We sought, among 12 crystals of space group P2/m, a crystal with a longitudinal speed of sound of 5.645 km/s to within 0.100 km/s. Candidates were calculated one after another with MACE-MPA-0 using MACE. The following table gives the mean nearest-neighbour distance of the candidates, taken from earlier calculations.

<table>
<tr><th>candidate</th><th>mean nearest-neighbour distance (Å)</th></tr>
<tr><td>Ge2Sn4Se3S3</td><td>2.8823</td></tr>
<tr><td>ZnSnPb2Te4</td><td>3.0866</td></tr>
<tr><td>Y6ScAlN8</td><td>2.3592</td></tr>
<tr><td>SrLi8CdB4O12</td><td>1.6552</td></tr>
<tr><td>Ni7Pd</td><td>2.4879</td></tr>
<tr><td>Ti3Nb2Ru5</td><td>2.6577</td></tr>
<tr><td>SiSn3O8</td><td>1.9546</td></tr>
<tr><td>CoNi2Cu</td><td>2.4867</td></tr>
<tr><td>Cd4SiGeO8</td><td>2.0058</td></tr>
<tr><td>GaInCu2O4</td><td>1.9193</td></tr>
<tr><td>Fe3Co2Ni</td><td>2.4704</td></tr>
<tr><td>Al8CoNi4Ag</td><td>2.4354</td></tr>
</table>

Earlier results establish a tendency within crystals of space group P2/m: those with a larger mean nearest-neighbour distance mostly have a lower longitudinal speed of sound. The candidates were chosen with this in mind.

1. The first candidate, ZnSnPb2Te4, gives a longitudinal speed of sound of 2.844 km/s.
2. As the result falls short of the target, we turned to a crystal with a smaller mean nearest-neighbour distance, namely Cd4SiGeO8 (2.0058 Å), which yields 5.712 km/s.

The result for Cd4SiGeO8, 5.712 km/s, lies within the tolerance, and the search ends after two runs.